Screening crystals that contain selenium for a wanted minimum direct gap

We look among 11 crystals that contain selenium for a minimum direct gap of 1.2 eV within 0.1 eV, calculating one candidate after another with GFN1-xTB in tblite 0.8.0.

The table lists the mean nearest-neighbour distance of every candidate, as known from earlier calculations.

\begin{tabular}{lr}
\hline
candidate & mean nearest-neighbour distance (Å) \\
\hline
WSe2 (P6\_3/mmc) & 2.52 \\
Zr3HfSe8 (P-43m) & 2.68 \\
W2Mo2Se3S5 (Pm) & 2.45 \\
WMoSe4 (Pmma) & 2.53 \\
W4Se5S3 (Pm) & 2.46 \\
W2Mo2SeS7 (Pm) & 2.43 \\
W3SeS5 (Cm) & 2.43 \\
WMoSe4 (P-3m1) & 2.55 \\
WSe2 (R3m) & 2.52 \\
W2SeS3 (Cm) & 2.43 \\
W2Mo2TeSe7 (Pm) & 2.56 \\
\hline
\end{tabular}

Among crystals that contain selenium, a larger mean nearest-neighbour distance has mostly gone with a smaller minimum direct gap in earlier results, and the choice follows this. W2SeS3 comes first and yields 2.0 eV. Too high. Next is W2Mo2TeSe7, whose mean nearest-neighbour distance is larger (2.56 Å). Result: 1.2 eV. The result meets 1.2 eV within the tolerance, and this crystal is the one looked for.